We seek the biaxial strain in the (001) plane at which ZrHf3O8 (Amm2) has a minimum direct gap of 4.473 eV, within 0.030 eV. The answer comes from r2SCAN+D3(BJ)-ATM calculations in the unnamed code. Before these calculations, the structures were relaxed with a different method, r2SCAN. Only the settings 0, +1, +2 and +3 % are available for runs.

We start at +2 %. The result is 4.673 eV. This lies above the target. To learn which way to go, a second run follows at +3 %. It yields 4.460 eV. The result lies within the tolerance. No further runs are needed.